## Minimum direct gap across crystals that contain cadmium: finding a suitable candidate

This search covers 10 crystals that contain cadmium. The goal is a minimum direct gap of 2.482 eV within 0.200 eV, and candidates are calculated one after another using G0W0@PBE in VASP 6.6.1. Before these calculations, all structures had been relaxed with PBE.

Each candidate's mean atomic mass is known beforehand and appears in the table below.

```
candidate                  mean atomic mass (u)
ZnCd2Te2Se (P3m1)                           104
MgCdSeS (Pmm2)                               62
CsCdF3 (cubic perovskite)                    60
BaCdF4 (P4/mmm)                              54
LiCdF3 (cubic perovskite)                    35
CdHBrO (P6_3mc)                              52
BeCdSeS (P3m1)                               58
LiCdPO4 (I-4)                                31
Zn2Cd2SeS3 (P3m1)                            66
MgZn2CdO4 (P3m1)                             41
```

Among crystals that contain cadmium, a higher mean atomic mass has mostly gone with a smaller minimum direct gap in earlier results, and this guides which candidate to try next.

Run 1: CsCdF3, giving 6.998 eV. Too high. We move to a crystal with a higher mean atomic mass, namely ZnCd2Te2Se (104 u), which gives 0.959 eV. The result falls short, so we pick Zn2Cd2SeS3, with a lower mean atomic mass of 66 u. Its result is 1.906 eV. To bring the value up toward the target, we try a lower mean atomic mass. MgCdSeS, at 62 u, gives 2.615 eV. This crystal meets the target of 2.482 eV within the tolerance, so it is the one we were looking for, found after four runs.